## Films with (11-20) faces: screening by electron affinity

The aim is an electron affinity of 4.439 eV, within 0.100 eV, among 14 films with (11-20) faces. Each candidate gets its own HSE06@PBE calculation in GPAW 26.7.0. The geometries used here come from an earlier relaxation with PBE. Earlier calculations already give the band gap of every candidate, listed below.

| candidate | crystal structure | film | band gap (eV) |
|---|---|---|---|
| Y2O3(11-20) | P-3m1 | 9.2 Å | 4.1 |
| AgSbTeSe(11-20) | P3m1 | 6.4 Å | 0.7 |
| AlGa2Sb3(11-20) | P3m1 | 6.6 Å | 0.6 |
| BaSr2PbO4(11-20) | – | 8 Å, Pb at the surface | 3.9 |
| Al3Sb2As(11-20) | P3m1 | 8.6 Å | 1.4 |
| HfSiC2(11-20) | P3m1 | 8.3 Å | 1.4 |
| Ga2AsP(11-20) | R3m | 6.0 Å | 1.0 |
| Ge2SnTeSe2(11-20) | P3m1 | 8.3 Å | 1.2 |
| AlN(11-20) | wurtzite | 6.3 Å | 4.0 |
| NaInF4(11-20) | R-3m | 5.8 Å | 6.7 |
| GaInN2(11-20) | R3m | 6.8 Å | 1.6 |
| SiGe3(11-20) | R3m | 6.0 Å, H-capped | 2.0 |
| ZnCdHgS3(11-20) | P3m1 | 8.2 Å | 2.3 |
| CaClF(11-20) | P6_3/mmc | 3.9 Å | 7.3 |

Guiding the choice: in earlier results for films with (11-20) faces, those with a larger band gap mostly had a smaller electron affinity.

For SiGe3(11-20), the first candidate, the calculated electron affinity is 3.023 eV.

Too low. Next is AlGa2Sb3(11-20), which has a smaller band gap (0.6 eV), giving 4.410 eV.

This is the crystal we were looking for, so the search stops here.